This search uses PBEsol in the unnamed code to find out at which pressure the shortest interatomic distance of Sn (diamond) comes to 2.81 Å, within 0.01 Å. Runs can be done only at -2, -1, 0, 0.9, 2.1, 4.5, 9, 15 and 22.5 GPa, and at no other settings.

First up is 0 GPa, giving 2.83 Å. 0.9 GPa comes next, because the value is too high and pressure usually brings the atoms closer together. This run gives 2.81 Å. This result is within tolerance, and the search is done.